At which share of Si replaced by Sn does the mean nearest-neighbour distance of Si5Ge3 (Cm) equal 2.68 Å, within 0.01 Å? PBE calculations in the unnamed plane-wave code are used to answer this. Runs are available at 0, 40, 60, 80 and 100 % and at no intermediate or further settings.

A first run at 40 % results in 2.48 Å.

Too low a value was obtained. With only one run the direction is unknown, so a second one is done at 60 %. It gives 2.52 Å.

The direction was right, but a larger step is needed. At 100 %, the result is 2.67 Å.

This is sufficiently close to the target of 2.68 Å, so the search ends after three runs.